The task is to find the biaxial strain in the (0001) plane at which the density of AlAg (WC type) reaches 6.54 g/cm³, within 0.01 g/cm³. This is determined by calculations with PBE in CP2K 2026.2. Calculations are available only at the following settings: 0, +0.8, +1.6 and +2.4 %.

A first calculation at +1.6 % yields 6.49 g/cm³.

The current result is too low. Since stretching a crystal usually lowers its density, the next run uses +0.8 %, on the side this indicates. It gives 6.55 g/cm³.

This is within the tolerance, and the search ends.